Objective: find the pressure at which the minimum direct gap of Rb5PI2 (P4/mmm) reaches 0.729 eV, within 0.020 eV. Method: PBE+D3(BJ) calculations in GPAW 26.7.0. Calculations can be carried out for 0, 0.5, 1 and 2 GPa only, and at no other setting.

Starting at 1 GPa, the calculation gives 0.962 eV.
With the value too high and no direction yet known, the next setting is 0 GPa. Result: 0.729 eV.
The result meets the target of 0.729 eV within tolerance. The search ends after two runs.